# Selection among crystals of space group P4/mmm by net spin moment per atom

This search looks for a crystal with a net spin moment per atom of 0.25 μB, within 0.06 μB, among 10 crystals of space group P4/mmm. Each candidate is calculated separately with LAK as implemented in VASP 6.6.1. The crystal structures had been relaxed beforehand with PBEsol.

For each candidate, the density of states near the Fermi level from earlier calculations is given in the following table.

```
candidate	DOS within 0.2 eV of the Fermi level (states/eV per atom)
Sr2MnCoO6	0.37
HfFe2W	0.75
AlFe2Co	0.78
In2CoCu	0.39
FeCoO2	0.41
Co2NiCu	0.79
FePt	0.54
FePbO2	0.24
Li2HfVO4	0.20
MnCo2Ni	0.57
```

Within crystals of space group P4/mmm, earlier results associate a higher density of states near the Fermi level mostly with a larger net spin moment per atom, which guides the choice.

The search begins with MnCo2Ni, which gives 1.91 μB. Since the value exceeds the target, the search moves to a lower density of states near the Fermi level and takes Li2HfVO4 (0.20 states/eV per atom). Its result is 0.31 μB. The value is within the tolerance of the target, so this is the crystal that was looked for, and two runs were needed.